The thickness of a film with (010) faces at which the surface energy of Si6GeC (Cm) reaches 1.232 J/m², within 0.001 J/m², is determined from calculations with PBE in GPAW 26.7.0. Runs can be carried out at 3.7, 5.6, 7.4 and 9.3 Å and at no other settings.

The first calculation, at 3.7 Å, gives 0.912 J/m². With the first run placed at the extreme setting and its value too low, all remaining candidates lay on one side. Of these, 5.6 Å was calculated next and yielded 1.188 J/m². The change moved the result towards the target without reaching it, so the setting is advanced further to 7.4 Å. This gives 1.233 J/m². This is within the tolerance of the target, 1.232 J/m², and the search was ended after three runs.